# Reaching a target mean nearest-neighbour distance for CdF2 (fluorite) by varying the pressure

At which pressure does the mean nearest-neighbour distance of CdF2 (fluorite) reach 2.312 Å, within 0.001 Å? We answer this with r2SCAN calculations in VASP. Runs can be carried out at 0, 1.5, 3 and 4.5 GPa but not in between or beyond these settings.

Our first run is at 1.5 GPa and gives 2.330 Å. So far the value is too high. Since pressure usually brings the atoms closer together, the next run moves to the side that this points to, with 3 GPa, and gives 2.321 Å.

From a linear estimate based on the last two runs, the target lies at about 4.5 GPa. Running at 4.5 GPa, the nearest available setting, yields 2.312 Å. The result falls within the tolerance, which completes the search in three runs.